# Finding the strain along [110] under uniaxial stress that gives Hg2Pt (P4/mmm) its target uniaxial stress

The question for Hg2Pt (P4/mmm) is at which strain along [110] under uniaxial stress its uniaxial stress reaches 0.9 GPa, within 0.1 GPa. We answer it with PBEsol calculations in VASP 6.6.1. For this study, runs are limited to -3, -1.5, +1.5 and +3 %, with nothing in between.

Our first run is at -1.5 %. It comes out at -0.5 GPa.

So far the result is too low. We know that more stretching needs more tensile stress, so that points to +1.5 % as the next setting. It gives 0.4 GPa.

A linear estimate from the last two points puts the target near +3.2 %, so we run the closest setting, +3 %, and get 0.9 GPa.

Good enough: it is inside the tolerance band around 0.9 GPa, so no further runs are needed.